Target: a shear modulus of 11 GPa, within 1 GPa, among 10 crystals of the CdI2 type. Each candidate is calculated in turn with vdW-DF-cx in SIESTA 5.4.2. The candidates and their volume per atom, taken from earlier calculations:

| candidate | volume per atom (Å³) |
|---|---|
| PtTe2 | 25.19 |
| SnSe2 | 25.78 |
| NbS2 | 18.47 |
| NiCl2 | 19.06 |
| PtSe2 | 20.81 |
| ZrSe2 | 24.58 |
| HfTe2 | 29.82 |
| HfS2 | 21.85 |
| MgI2 | 34.14 |
| HfSe2 | 24.30 |

The choice was guided by earlier results for crystals of the CdI2 type: where the volume per atom is larger, the shear modulus is mostly lower.

ZrSe2 is calculated first. Its shear modulus comes out as 29 GPa. Above target, so the next candidate has a larger volume per atom: MgI2 at 34.14 Å³, giving 12 GPa. This crystal matches the target, so the search is stopped. Total: two runs.